The question here is which biaxial strain in the (110) plane brings the in-plane stress of MgCdCo4O8 (F-43m) to -1.11 GPa, within 0.20 GPa. We answer it with CHGNet 0.3.0 calculations in the chgnet package. The choice is limited to the settings that can actually be calculated, namely -1.5, -0.75, +0.75 and +1.5 %.

We start at -1.5 % and get -1.82 GPa. Physics gives a clear hint here, since more stretching needs more tensile stress. As the value so far is too low, the next step is +0.75 %, which yields 0.94 GPa. A straight line through the last two runs reaches the target at about -0.92 %. The nearest available setting is -0.75 %, which gives -0.97 GPa. This meets the target of -1.11 GPa within the tolerance, so no further runs are needed. In all, the search took three runs.